At what biaxial strain in the (10-10) plane does the mean nearest-neighbour distance of Li3N (P6_3/mmc) come to 2.013 Å, within 0.001 Å? This is answered by calculations with LDA, carried out in Quantum ESPRESSO. The data set contains runs for 0, +0.75, +1.5 and +2.25 %, and for no other settings.

Starting at +2.25 %, the calculation gives 2.026 Å. The value so far is too high. Since stretching a crystal usually moves its atoms apart, the next run uses +0.75 %, which gives 2.013 Å. The result is within the tolerance, so the search stops here.